Calculations with PBEsol in VASP are carried out on 17 crystals of space group Pmmn, one at a time, to find one with a maximum zone-centre phonon frequency without LO shift of 538.0 cm⁻¹, within 30.0 cm⁻¹. Earlier calculations provide the mean nearest-neighbour distance for every candidate, as summarised in the following table.

| candidate | mean nearest-neighbour distance (Å) |
|---|---|
| HfTiN2 | 2.149 |
| NiPd | 2.509 |
| HfTiO4 | 1.975 |
| CuIr | 2.578 |
| GaPt2Bi | 2.606 |
| CaYb | 3.772 |
| NaTa3O8 | 1.904 |
| CaMgO2 | 2.173 |
| CdPbS2 | 2.728 |
| AlNi | 2.460 |
| Nb2O5 | 1.862 |
| InPtSn | 2.754 |
| Sr2CaWO6 | 2.073 |
| MgCdO2 | 2.146 |
| HfGeO4 | 1.937 |
| ZnPbS2 | 2.554 |
| RuC2 | 1.687 |

Among crystals of space group Pmmn, a larger mean nearest-neighbour distance has mostly been found together with a lower maximum zone-centre phonon frequency without LO shift in earlier results, and the search is directed accordingly.

The first calculation is carried out for GaPt2Bi and yields a maximum zone-centre phonon frequency without LO shift of 208.4 cm⁻¹. The value lies below the target. The search therefore moves to HfTiN2, whose mean nearest-neighbour distance of 2.149 Å is smaller, and obtains 583.1 cm⁻¹. From the last two results, a linear estimate indicates a mean nearest-neighbour distance of approximately 2.204 Å. The next candidate is therefore CaMgO2 (2.173 Å), with the result 529.9 cm⁻¹. This crystal is therefore the one sought, and the search ends after three runs.